Finding the shear strain between [0001] and [11-20] that gives Ti3CN2 (P-3m1) a chosen mean nearest-neighbour distance

In this part I wanted to find out at which shear strain between [0001] and [11-20] the mean nearest-neighbour distance of Ti3CN2 (P-3m1) reaches 2.093 Å, within 0.002 Å. To answer this I ran calculations with PET-OMAD-S in UPET. Runs were possible only at 0, +1.5, +3 and +4.5 %, so I had to choose from these values.

For a starting point I chose 0 %. This gave 2.103 Å. Since I had started at one end of the range and the result was too high, I could only move in one direction. I chose +3 % next, and it gave 2.080 Å.

A straight line through the last two runs reaches the target at about +1.3 %. The nearest setting I could use was +1.5 %, and it gave 2.092 Å. Because this result is within the tolerance of the target, I did not need any further runs.